The question was which of 10 crystals of space group Amm2 had a volume per atom of 26.1 Å³, within 0.6 Å³. We calculated the volume per atom one candidate at a time, with PBE+D3(BJ) in CP2K 2026.2. We already had the mean atomic mass of all candidates. Here it is.

| candidate | mean atomic mass (u) |
|---|---|
| In4AsP3 | 78.39 |
| CdSnO2 | 65.78 |
| In4Sb3As | 112.44 |
| Al4Sb3As | 68.52 |
| GaB5P3N3 | 21.56 |
| Si4GeC3 | 27.63 |
| SrCa3Zn2P4 | 46.25 |
| Ga4Sb3As | 89.89 |
| Au2ICl | 139.07 |
| B4Sb3As | 60.43 |

The choice followed earlier results for crystals of space group Amm2. In these, the volume per atom was mostly larger where the mean atomic mass was higher.

1. The first candidate was CdSnO2. Its volume per atom came out as 17.2 Å³.
2. This was too low. We picked In4Sb3As, with a higher mean atomic mass of 112.44 u. The result was 33.7 Å³.
3. Fitting a straight line to the last two results gave a mean atomic mass of about 90.95 u. The next run was on Ga4Sb3As, with 89.89 u. The value was 27.7 Å³.
4. From the last two results, a straight line pointed to a mean atomic mass near 83.88 u. We took In4AsP3, whose mean atomic mass was 78.39 u. It gave 26.5 Å³.

This was the one. It met the target of 26.1 Å³, and the search ended after four runs.